The problem is to find the pressure at which the mean nearest-neighbour distance of HfNbN2 (P-6m2) reaches 2.177 Å, within 0.002 Å. Calculations with PBEsol in GPAW are used to answer it. Runs may be carried out at 0, 5, 10 and 15 GPa, and at no other settings.

The calculation at 0 GPa, our starting point, gives 2.209 Å. As the value found so far is too high and pressure usually brings the atoms closer together, the search continues with 5 GPa. The result at this setting is 2.197 Å.

A straight line through the last two runs reaches the target at about 13.3 GPa. The nearest available setting is 15 GPa, which gives 2.177 Å. The result is within the tolerance, so the target of 2.177 Å is met and no further runs are needed.